At which share of N replaced by P does the lattice parameter c of Hf5CN4 (I4/m) reach 4.91 Å, within 0.03 Å? Calculations with PET-OMat-S in UPET 0.3.1 answer this. The accessible settings are limited to 0, 25, 50, 75 and 100 %.

A first run at 25 % yields 4.75 Å. This is too low, and one run does not show which way to go, so a second run follows at 0 %. It gives 4.55 Å. The last two runs, joined by a straight line, reach the target at about 45 %. The run at 50 %, the nearest setting, yields 4.92 Å. With 4.92 Å at 50 %, the target is reached after three runs.